Out of 11 crystals that contain silicon, I looked for one with a density of 3.964 g/cm³, within 0.200 g/cm³. Each candidate was calculated in turn using SevenNet-0 in SevenNet.

The table below gives the mean atomic mass of every candidate, which was known beforehand.

```
candidate,structure,mean atomic mass (u)
Si2GeSnO8,Immm,31
Hf6SiSnO16,C2/m,61
Co3Ru2Si5,P4/mmm,52
Ni2PtIrSi4,Pm,77
ZrSi5Ge3C3,P3m1,40
Rb2SiF6,Fm-3m,35
CdSi2GeO7,C2,32
HfSiO4,I4_1/amd,45
Si3Ge2Sn,P3m1,58
SiGe3,P6_3mc,61
ZrTiW2Si4,Pmm2,77
```

For crystals that contain silicon, earlier results suggest that a higher mean atomic mass usually goes with a higher density. This trend helped to decide which candidate to try next.

1. The first candidate is Rb2SiF6, and its density comes out as 3.270 g/cm³.
2. Since the result is too low, I moved to ZrSi5Ge3C3, whose mean atomic mass is higher at 40 u, and this gives 4.109 g/cm³.

The result is within the tolerance of the target, which means this is the crystal being looked for. The search took two runs.